## Selecting from crystals that contain zirconium by density

Of 14 crystals that contain zirconium, one was sought with a density of 6.07 g/cm³, within 0.10 g/cm³. The density was calculated candidate by candidate, using LDA in CP2K.

Before the runs, the mean atomic mass of all candidates was available, as follows.

| candidate | structure | mean atomic mass (u) |
|---|---|---|
| ZrTiTe4 | C2/m | 108.2 |
| Zr2Ti3N5 | C2/m | 39.6 |
| ZrO2 | P2_1/c | 41.1 |
| ZrTiO4 | P2/c | 33.8 |
| ZrVSi2 | Pmn2_1 | 49.6 |
| ZrPbN2 | P3m1 | 81.6 |
| ZrSi4Ge2C3 | R3m | 38.5 |
| ZrTiN | Pmn2_1 | 51.0 |
| ZrSi3O8 | P3m1 | 25.3 |
| ZrAlMoN3 | I4mm | 42.7 |
| ZrTiTe4 | P2/m | 108.2 |
| ZrSi3Ge5Pb | P1 | 74.6 |
| ZrAl2O5 | Cmcm | 28.1 |
| ZrH | P4_2/mmc | 46.1 |

Earlier results for crystals that contain zirconium showed that those with a higher mean atomic mass mostly had a higher density. This guided the choice of candidates. Started with ZrTiN, which gave 6.25 g/cm³. The last result was above the target. Next was ZrH, chosen for its lower mean atomic mass of 46.1 u, and it gave 6.18 g/cm³. Above target, so the search went to ZrAlMoN3, whose mean atomic mass of 42.7 u is lower. Result: 7.16 g/cm³. For ZrAlMoN3, the result moved away from the target, against the expected trend. The mean atomic mass alone did not settle it. The search was continued. To bring the value down toward the target, a lower mean atomic mass was tried: ZrSi3O8, at 25.3 u, which gave 2.15 g/cm³. A straight line through the last two results put the target at a mean atomic mass of about 38.9 u. Of those left, ZrSi4Ge2C3 came nearest (38.5 u) and gave 4.66 g/cm³. Since the value was too low, the next candidate needed a higher mean atomic mass. ZrO2, at 41.1 u, was run and gave 6.03 g/cm³. The value fell within the tolerance, so the search ended with this crystal.